**Selecting from crystals of space group P4/mmm that contain iodine on the basis of Debye temperature**

Which of 11 crystals of space group P4/mmm that contain iodine has a Debye temperature of 175 K, within 4 K? The Debye temperature is calculated with PBEsol in VASP for one candidate at a time.

The table below summarises the mean nearest-neighbour distance of the candidates, known from earlier calculations.

| candidate | mean nearest-neighbour distance (Å) |
|---|---|
| KLiI2 | 3.2944 |
| Li2IBr | 2.8310 |
| Na4SrSe2I2 | 2.9191 |
| K2IBr | 3.4060 |
| Na2HI | 2.9837 |
| K2PtI4 | 2.8956 |
| RbKIBr | 3.4592 |
| CsSnICl2 | 3.0646 |
| LaSc2S4I | 2.5840 |
| Li2HI | 2.6570 |
| RbLiI2 | 3.4083 |

For crystals of space group P4/mmm that contain iodine, earlier results indicate that the Debye temperature is mostly lower where the mean nearest-neighbour distance is larger. The search uses this as a guide.

The first candidate is K2IBr, and its Debye temperature comes out as 148 K. With the result below the target, KLiI2 is chosen for its smaller mean nearest-neighbour distance of 3.2944 Å. It gives 152 K. Linear estimation from the last two results suggests a mean nearest-neighbour distance of about 2.6527 Å. Nearest among those left is Li2HI, with 2.6570 Å, which gives 283 K. That is too high, so a crystal with a larger mean nearest-neighbour distance comes next: CsSnICl2, whose mean nearest-neighbour distance is 3.0646 Å. It gives 154 K. A straight line through the last two results puts the target at a mean nearest-neighbour distance of about 2.9982 Å. Of those left, Na2HI comes nearest (2.9837 Å), and it gives 217 K. The search ends here without a suitable crystal. Its guiding rule, applied to the results obtained so far, points to a mean nearest-neighbour distance between 2.9837 Å and 3.0646 Å, yet no remaining candidate lies in this interval. Closest was CsSnICl2, with 154 K.